This memo records a search for the pressure at which HfCl3 (P6_3/mcm) reaches a change in volume per atom of −8.91 %, give or take 0.30 %. All runs use r2SCAN+D3(BJ) in VASP. For this check, calculations are possible at 0.5, 1, 1.5 and 2 GPa only, and I cannot add intermediate settings.

Starting point: 0.5 GPa, with a result of −2.97 %.

The first run was at the end of the setting range, and its value was too high. With only one direction left, I moved to 1 GPa, which gave −5.23 %.

A straight line through the last two runs reaches the target at about 1.81 GPa. The nearest available setting is 2 GPa, which gives −8.72 %.

That is within tolerance, so I stopped there.